Which of 14 crystals of space group P4/mmm has a linear thermal expansion coefficient at 300 K of 13.08 ×10⁻⁶/K, within 0.70 ×10⁻⁶/K? To find out, the linear thermal expansion coefficient at 300 K is calculated with PBEsol in Quantum ESPRESSO 7.5 for one candidate at a time.

For each candidate, the bulk modulus is already known from earlier calculations, and we list it below.

```
candidate  bulk modulus (GPa)
Al2RhIr                229.40
Ba2TeSe                 35.56
AlPt5P                 247.67
AgPd                   159.06
SnPbTe2                 46.95
ScAlIr2                211.37
ScZrN2                 245.36
HfNbC2                 287.33
YPbS2                   74.93
ScHfN2                 257.08
RbKCl2                  17.69
Li4SeS                  38.39
ScTiN2                 254.34
TiAlN2                 274.15
```

Earlier results for crystals of space group P4/mmm show that those with a higher bulk modulus mostly have a smaller linear thermal expansion coefficient at 300 K. We use this to guide the choice among the candidates.

The search opens with TiAlN2, which gives 7.42 ×10⁻⁶/K.

We are below the target, so a crystal with a lower bulk modulus comes next. For ScAlIr2, with 211.37 GPa, the value is 7.92 ×10⁻⁶/K.

To raise the value, the next candidate is AgPd, with a lower bulk modulus, namely 159.06 GPa. Its result is 12.61 ×10⁻⁶/K.

This value lies within the tolerance of the target, so this crystal is the one we were looking for.